I looked among 11 crystals that contain sodium for a minimum direct gap of 3.70 eV, within 0.10 eV. The minimum direct gap was calculated for one candidate after another, with r2SCAN in the unnamed plane-wave code.

Earlier calculations give the volume per atom of all candidates, as listed below.

| candidate | volume per atom (Å³) |
|---|---|
| NaTaO3 (Amm2) | 12.30 |
| NaYO2 (R-3m) | 13.78 |
| Na2In3AgS6 (C2/m) | 20.57 |
| NaLiNbSbO6 (R3) | 11.13 |
| NaInRe2O8 (I-4) | 15.75 |
| Na4HgSb2 (R-3m) | 33.73 |
| Na2La2Zr3O10 (I4/mmm) | 14.62 |
| NaAlTe2 (I-42d) | 33.87 |
| ThNaCuS3 (Cmcm) | 22.70 |
| NaGa2CuTe4 (I-42m) | 30.48 |
| KNaTa2O6 (P4/mmm) | 12.49 |

I relied on a trend seen in earlier results for crystals that contain sodium: where the volume per atom is larger, the minimum direct gap mostly falls. For the first candidate, ThNaCuS3, the minimum direct gap is 2.20 eV. That is too low, so I turned next to a crystal with a smaller volume per atom: KNaTa2O6, whose volume per atom is 12.49 Å³. It gives 2.87 eV. Since the result is too low, the next candidate has a smaller volume per atom. I chose NaLiNbSbO6 (11.13 Å³), which gives 3.71 eV. This is the crystal sought, with a value that matches 3.70 eV within the tolerance.